Which share of Ba replaced by Pb gives Ba3PdO4 (I4/mmm) the volume per atom I wanted

At what share of Ba replaced by Pb does Ba3PdO4 (I4/mmm) reach a volume per atom of 17.48 Å³, within 0.10 Å³? I worked it out with r2SCAN calculations in VASP. I can only run the calculations at 0, 33.3, 66.7 and 100 %, so the answer has to come from one of those settings.

I started at 0 % and got 18.13 Å³. With the first run placed at one end of the range of settings and its result too high, all remaining candidates lie on a single side. Among them, 66.7 % comes next, and it gives 16.80 Å³.

Linearly, the last two runs point to about 33 %. I used 33.3 %, the nearest available setting, which comes out at 17.53 Å³. That falls inside the tolerance, and the search took three runs in total.